### Setting the biaxial strain in the (0001) plane to get the target mean nearest-neighbour distance for GaAl3N4 (P3m1)

My goal was a mean nearest-neighbour distance of 1.8967 Å for GaAl3N4 (P3m1), within 0.0008 Å, by adjusting the biaxial strain in the (0001) plane. I did the calculations in VASP 6.6.1 at the PBEsol level. I can't choose the setting freely. The runs can be done at -1.5, -1, -0.5 and 0 % and at no other values.

I began with 0 %, which gave 1.9025 Å. The value so far was too high. Since stretching a crystal usually moves its atoms apart, I knew which side to go to, and the next run at -1 % gave 1.8918 Å.

A linear estimate from the two latest runs gives about -0.54 %. The nearest available setting is -0.5 %, and there the result was 1.8971 Å. This meets the target of 1.8967 Å within the tolerance, and I ended the search after three runs.